The aim is to find the biaxial strain in the (100) plane at which the volume per atom of GeO2 (rutile) reaches 9.93 Å³, to within 0.01 Å³. This is answered with PW91 calculations in VASP. Runs may be carried out at -0.75, 0, +0.75 and +1.5 %, and at no other settings.

Run one is made at 0 % and gives 9.87 Å³. It is known that stretching a crystal usually gives it more volume. With the present value too low, the search therefore moves to +1.5 %, which returns 9.99 Å³. Fitting a straight line to the last two results puts the target at roughly +0.75 %. The closest setting that can be used is +0.75 %, and it gives 9.93 Å³. The result is within tolerance, which concludes the search.